We look for the biaxial strain in the (001) plane at which the density of NaBiS2 (I4_1/amd) reaches 5.44 g/cm³, within 0.02 g/cm³, and answer this with PBEsol calculations in VASP 6.6.1. At present the workflow accepts just the settings -2, -1, 0, +1 and +2 %.

We start at 0 % and get 5.36 g/cm³.

The current value is too low, and stretching a crystal usually lowers its density. The next run therefore uses -1 % and returns 5.44 g/cm³. That meets the tolerance, and the search for 5.44 g/cm³ ends here.